From a set of 14 films with (010) faces, a crystal with an ionisation energy of 8.09 eV is sought, with a tolerance of 0.20 eV. The ionisation energy is computed for one candidate at a time using HSE06 in the unnamed code. The geometries were taken from an earlier relaxation carried out with r2SCAN.

The table below lists the previously calculated band gap for each of the candidates.

```
candidate	crystal structure	film	band gap (eV)
LiCoF4(010)	P2_1/c	4.8 Å	4.1
Nb2Cu3O8(010)	P-1	4.8 Å	3.3
Cu2GeS3(010)	Imm2	11.0 Å	0.8
GaIn3P4(010)	Cm	10.2 Å	1.7
Ba3IrO6(010)	C2/m	12.0 Å	1.7
BaTiAg2S4(010)	I222	10.5 Å	1.7
Ga4CdBi4S(010)	R3m	8.9 Å	1.0
Cu2SnTe3(010)	Imm2	6.4 Å	0.5
NbVO5(010)	Cm	7.4 Å	3.5
ZnHg2Te3(010)	Imm2	6.7 Å	1.7
Sc2InN3(010)	Immm	4.6 Å	2.5
InBiS2(010)	P2_1/m	11.1 Å	0.9
RuPSe(010)	P2_1/c	11.8 Å	0.4
Ag2S3(010)	Fdd2	12.3 Å	2.4
```

The selection of candidates is guided by earlier results for films with (010) faces, in which a larger band gap mostly goes with a higher ionisation energy.

For Ba3IrO6(010), the first crystal considered, the calculation gives 4.81 eV.

The value lies below the target. The search therefore moves to NbVO5(010), whose band gap of 3.5 eV is larger, and obtains 8.09 eV.

This is the crystal that was sought, and the search concludes here.